**Mg2Zn3O5 (Imm2): adjusting biaxial strain in the (001) plane to reach a target volume per atom**

The aim is to find the biaxial strain in the (001) plane at which Mg2Zn3O5 (Imm2) has a volume per atom of 11.75 Å³, to within 0.01 Å³. The runs use PET-OMAD-S in UPET 0.3.1. We can only run the calculations at -2.25, -1.5, -0.75 and 0 %.

We start at 0 % and get 11.85 Å³. Because stretching a crystal usually gives it more volume and the current value is too high, the next setting to try is −1.5 %. This yields 11.75 Å³. The value lies within the tolerance of the target, so no further runs are needed.